### Setting the biaxial strain in the (001) plane to get the target volume per atom for CdHgS2 (P-4m2)

I wanted to find the biaxial strain in the (001) plane at which CdHgS2 (P-4m2) has a volume per atom of 26.51 Å³ (tolerance 0.02 Å³), so I ran MACE 0.3.16 with MACE-MPA-0 at several settings. The settings available to me are -2.25, -1.5, -0.75 and 0 %, and nothing in between.

Starting at 0 %, I got a value of 26.71 Å³. The value so far was too high. Since stretching a crystal usually gives it more volume, I knew which side to go to, and the next run at -1.5 % gave 26.50 Å³. This meets the target of 26.51 Å³ within the tolerance, and I ended the search after two runs. Exactly 26.51 Å³ should be reached near -1.429 %, interpolating between the results.